At which strain along [010] under uniaxial stress does the transverse strain of HfTiNb2N4 (P2/m) reach 0.721 %, within 0.070 %? Calculations with PET-OMat-S in UPET answer this. The available settings are limited to -2, -1, +1 and +2 %.

At +2 %, the first result is −0.741 %. So far the value was too low. The next setting, +1 %, lies on the side indicated by the fact that a crystal that is stretched in one direction usually shrinks across it. Its result was −0.388 %. A linear estimate from the last two results puts the target near −2.1 %. The closest setting is −2 %, which gives 0.691 %. The value is close enough to the target, so no further run is needed. The search took three runs.

All runs are listed below in the order in which they were carried out.

```
strain (%)  transverse strain (%)
2                          −0.741
1                          −0.388
−2                          0.691
```